This memo records a search among 9 crystals that contain silicon for a volume per atom of 14.536 Å³ within 0.400 Å³, calculating one candidate at a time with SCAN in VASP. Known mean atomic mass for all candidates:

| candidate | structure | mean atomic mass (u) |
|---|---|---|
| Si5Ge3 | P-43m | 45 |
| ZrTaVSi6 | P2 | 55 |
| Si3As4 | P-43m | 55 |
| ZrSiC2 | P3m1 | 36 |
| SiSn7 | P3m1 | 107 |
| Mo3Si | Pm-3n | 79 |
| ZrSi2N4 | spinel | 29 |
| CeCu2Si2 | I4/mmm | 65 |
| VFe2Si | Heusler | 48 |

Among crystals that contain silicon, mean atomic mass and volume per atom mostly rise together in earlier results: a higher mean atomic mass goes with a larger volume per atom. The search uses this.

Starting with VFe2Si, the calculated volume per atom is 10.800 Å³. The last value is too low. Moving to a higher mean atomic mass, the next candidate is CeCu2Si2, with 65 u. It gives 15.803 Å³. To bring the value down, a crystal with a lower mean atomic mass is taken: ZrTaVSi6, at 55 u. Its result is 14.426 Å³. This is the crystal sought, and the search ends.